My aim was a crystal with a density of 5.632 g/cm³, within 0.100 g/cm³, chosen from 15 crystals of space group Amm2 that contain sulfur. I calculated each candidate's density in turn with PET-OMat-S in UPET.

Here is the mean atomic mass of each candidate, known in advance:

```
candidate,mean atomic mass (u)
Cd4TeSe2S,95.91
Li12Sc4SO11,16.83
NaLi5S6,20.84
Zn4Te2SeS,78.47
Cd3HgTeSeS2,101.06
ZrTiPb2S6,74.59
Hg4SeS3,122.19
SrSnS3,60.50
Cd4TeS3,84.18
Cd3PbS4,84.08
Li12Ga4SO11,20.37
MgCd3S4,61.22
Cd3CoS4,65.55
Na2LiS3,24.85
Cd3CoSeS3,71.41
```

Earlier results offer a useful hint for crystals of space group Amm2 that contain sulfur. Those with a higher mean atomic mass mostly also have a higher density, so I chose with that in mind.

I began with Li12Ga4SO11 and got 3.035 g/cm³. That is too low, so next comes a crystal with a higher mean atomic mass: ZrTiPb2S6, with 74.59 u. It gives 4.916 g/cm³. Fitting a straight line to the last two results suggests a mean atomic mass of about 95.23 u. The nearest remaining candidate, Cd4TeSe2S with 95.91 u, gives 5.225 g/cm³. Since the value is too low, I chose Cd3HgTeSeS2, with a mean atomic mass of 101.06 u, which is higher. The result is 5.643 g/cm³. This is the crystal I was looking for, and the search ends after four runs.